Adjusting biaxial strain in the (0001) plane to reach a target density in Ti2TaNbN4 (R3m)

At which biaxial strain in the (0001) plane does the density of Ti2TaNbN4 (R3m) come to 8.99 g/cm³, to within 0.01 g/cm³? This question is addressed through PET-OMAD-S calculations carried out in UPET 0.3.1. The runs are restricted to -1.6, -0.8, 0, +0.8 and +1.6 %, and no other settings are available.

The initial run was made at 0 % and produced 8.92 g/cm³.

It is established that stretching a crystal usually lowers its density. Given that the value so far is too low, the next setting to examine is -0.8 %, and its result is 8.99 g/cm³. This value agrees with the target of 8.99 g/cm³ within the tolerance, and the search ends here.